The task was to find the isotropic strain that brought the minimum direct gap of BeSe (zinc blende) to 4.13 eV, within 0.04 eV. Calculations were done with LDA in the unnamed code. Runs were possible only at -3, -2, -0.5, 0, +0.5, +1.5, +2, +2.5 and +3 %.

Starting at 0 %, we obtained 4.43 eV. Too high, with no direction known from one run: the next run was at +0.5 % and gave 4.32 eV. Following a straight line through the previous two runs to about +1.36 %, we ran at the nearest setting, +1.5 %, and obtained 4.10 eV. This was within the tolerance, and the search ended after three runs.